The question here: at what share of Hf replaced by Zr does the lattice parameter a of HfWN2 (P-6) reach 5.218 Å, within 0.002 Å? We answer it with PBEsol calculations in VASP. Only the settings 0, 33.3, 66.7 and 100 % can actually be computed here.

We start at 100 % and get 5.250 Å.

We started at the edge of the range and landed too high. From here the search can only go one way, so we try 33.3 %. This gives 5.230 Å.

Closer, but short of the target, so the next run is at 0 %, a bit further. Result: 5.217 Å.

That meets the target, so we stop after three runs.